Which of 9 crystals of space group R-3m has an effective electron mass of 0.29 mₑ, within 0.02 mₑ? The effective electron mass is calculated for one candidate at a time with LDA in VASP. The minimum direct gap of each candidate is known from earlier calculations. The table lists it.

| candidate | minimum direct gap (eV) |
|---|---|
| AlAuO2 | 1.8 |
| RbKGe2O3 | 1.1 |
| K2BrCl | 4.5 |
| NaAlO2 | 5.3 |
| ZrGeO4 | 2.0 |
| Sc2Ga2InN5 | 1.3 |
| Y2ScGaN4 | 1.3 |
| CdCN2 | 2.4 |
| SrCaTe2 | 2.3 |

Earlier results for crystals of space group R-3m show that a larger minimum direct gap mostly goes with a larger effective electron mass. This guides the choice among the candidates.

1. First comes SrCaTe2, with an effective electron mass of 0.32 mₑ.
2. The result lies above the target. Next is ZrGeO4, with a smaller minimum direct gap of 2.0 eV. It gives 0.93 mₑ.
3. Against the rule of thumb, ZrGeO4 moved the result further from the target. The minimum direct gap alone does not settle it. The search continues. Since the result is above the target, a crystal with a smaller minimum direct gap is chosen next. This is Sc2Ga2InN5, whose minimum direct gap is 1.3 eV, and it gives 0.35 mₑ.
4. By a straight line through the last two results, the target lies near a minimum direct gap of 1.2 eV. RbKGe2O3 comes closest among the rest (1.1 eV) and gives 0.30 mₑ.

This is the crystal that was sought. The search ends.